# Pressure as a control on the change in volume per atom of TiO2 (I4_1/amd)

This section traces a search for the pressure at which the change in volume per atom of TiO2 (I4_1/amd) equals −1.56 %, within 0.20 %, based on PBEsol calculations performed in VASP. Calculations are available only at the following settings: 3, 6, 9 and 12 GPa.

A first calculation at 9 GPa gives a value of −4.68 %. Being below the target, this result calls for a second run to fix the direction. At 3 GPa, the value is −1.63 %. That result is close enough to the target, so no further runs are needed. In total the search took two runs.